# Target density of ZrTeS2 (Pm): scan over biaxial strain in the (001) plane

The task was to find the biaxial strain in the (001) plane at which the density of ZrTeS2 (Pm) reached 4.852 g/cm³, within 0.010 g/cm³. This was answered with calculations using rev-vdW-DF2 in Quantum ESPRESSO. Only the settings 0, +1, +2 and +3 % were accessible to the calculations.

At +3 %, the first calculation gave 4.782 g/cm³.

So far the value had been too low. It is established that stretching a crystal usually lowers its density, so +2 % was chosen for the next run, and it gave 4.853 g/cm³. This met the requirement, and no further runs were made.